We look for the strain along [010] under uniaxial stress that brings the volume per atom of MnNi (Amm2) to 10.997 Å³, to within 0.010 Å³, calculating with PET-OMat-S in UPET. Only the settings 0, +1, +2 and +3 % were available for the calculations.

Starting with 0 %, we get 10.770 Å³. The value so far is too low. Since stretching a crystal usually gives it more volume, the next setting should lie on the side that corrects this, so we try +2 %, which gives 10.907 Å³. From the last two runs, a linear estimate gives about +3.3 %. We take the nearest available setting, +3 %, and obtain 10.997 Å³. That is close enough to the target of 10.997 Å³, and the search stops after three runs.